The pressure at which Al (fcc) reaches a given linear thermal expansion coefficient at 300 K

The question here is what pressure brings the linear thermal expansion coefficient at 300 K of Al (fcc) to 15.6 ×10⁻⁶/K, within 0.4 ×10⁻⁶/K. Runs with PBEsol in VASP are used to find it. The data set contains runs for 0, 3, 6 and 12 GPa, and for no other settings.

The search starts at 0 GPa, where the result is 19.1 ×10⁻⁶/K.

The search started at one end of the available settings. That first value is too high, so the remaining candidates all lie on one side, and 6 GPa comes next. Its result is 13.7 ×10⁻⁶/K.

A straight line through the last two runs reaches the target at about 3.9 GPa. The nearest available setting is 3 GPa, which gives 15.9 ×10⁻⁶/K.

Since this falls within the tolerance, the search is complete.